This section determines the strain along [0001] under uniaxial stress at which CoNiSi4 (R-3m) attains a transverse strain of 0.410 %, within 0.040 %, using PET-OMAD-S calculations carried out in UPET. Calculations are available at -1.5, -0.75, +0.75 and +1.5 % and at no other settings.

We begin at +1.5 %, where the calculation yields -0.398 %. So far the result is too low. It is known that a crystal that is stretched in one direction usually shrinks across it, and this points the search toward -0.75 %. The value there is 0.221 %. A linear estimate from the last two results puts the target near -1.44 %. The closest setting that can be used is -1.5 %, where the result is 0.428 %. This lies within the tolerance of the target, and the search ends after three runs.